The question here is at which share of K replaced by Na the volume per atom of K2Ga3 (I4/mmm) reaches 24.47 Å³, within 0.20 Å³. We answer it with LDA calculations in the unnamed code. Only a fixed set of settings is available for runs, namely 0, 25, 50, 75 and 100 %.

We start at 0 % and get 25.30 Å³. The first run already used the setting at one end of the range, and the result came out too high. That leaves only the settings on one side, so the next run uses 50 %, which gives 23.86 Å³. A linear estimate based on the last two runs lands at about 29 %. The run at the nearest setting, 25 %, gives 24.44 Å³. This falls inside the tolerance, so the search is finished.